At what biaxial strain in the (001) plane does the band gap of ZrTiO4 (Pmma) come to 2.90 eV (within 0.02 eV)? To find out, we ran r2SCAN calculations in the unnamed plane-wave code. Runs can only be done at the following settings: -4.5, -3, -1.5 and 0 %.

Starting at -3 %, we get 2.73 eV. That is too low, and from one run we cannot tell which way to go, so the second run is at 0 %. It gives 2.45 eV. From a straight line through the last two points, the target should be at roughly -4.8 %. At -4.5 %, the nearest setting, we get 2.90 eV. That lands within the tolerance, so we are done after three runs.

Here are all the runs described above, in the order we did them:

```
strain (%)  band gap (eV)
-3                   2.73
0                    2.45
-4.5                 2.90
```